To find the share of Si replaced by Ti that gives SiO2 (P3_221) a density of 2.32 g/cm³ (within 0.02 g/cm³), I ran Quantum ESPRESSO 7.5 with PBEsol at several settings. We can only run it at 0, 33.3, 66.7 and 100 %.

The starting point was 33.3 %, which gave 2.52 g/cm³. That is too high. One run doesn't tell which way to go, so I ran a second one at 0 %. It gave 2.60 g/cm³. That went the wrong way. So I tried 100 %, on the other side. It gave 2.25 g/cm³. Drawing a straight line through the last two points gives about 80 %. The closest I could run was 66.7 %, which gave 2.31 g/cm³. This lies within the tolerance of the target. The search took four runs.